Determination of the pressure at which Ti2MoN3 (I4/mmm) reaches a specified density

The following runs, performed with PET-MAD-S 1.6 in UPET 0.3.1, seek the pressure that brings the density of Ti2MoN3 (I4/mmm) to 6.946 g/cm³, with a tolerance of 0.020 g/cm³. Calculations are available only at the following settings: 0, 4, 8, 12 and 16 GPa.

The search begins at 0 GPa, where the result is 6.678 g/cm³. So far the result is too low. It is known that pressure raises the density. The search therefore moves to 4 GPa, which yields 6.775 g/cm³. The straight line defined by the last two runs meets the target at approximately 11.1 GPa. The next run is therefore made at 12 GPa, the nearest available setting, giving 6.956 g/cm³. This is close enough to the target of 6.946 g/cm³ to satisfy the tolerance. The search therefore ends, having required three runs.